For Zn2CdS3 (Imm2), which biaxial strain in the (100) plane brings the band gap to 1.430 eV, within 0.007 eV? We calculate it with PBE+D3(BJ), using GPAW 26.7.0. The crystal structures were relaxed beforehand with PBE, a different method from the one used here. The settings we can actually compute are -0.5, 0, +0.5 and +1 %, and no others.

The first run, at 0 %, gives 1.528 eV. This is above the target, and one run is not enough to know which way to move. At +0.5 % the result is 1.480 eV. From the last two runs, a straight line gives about +1.02 %. Closest available is +1 %, which gives 1.429 eV. That is inside the tolerance. No further runs are needed.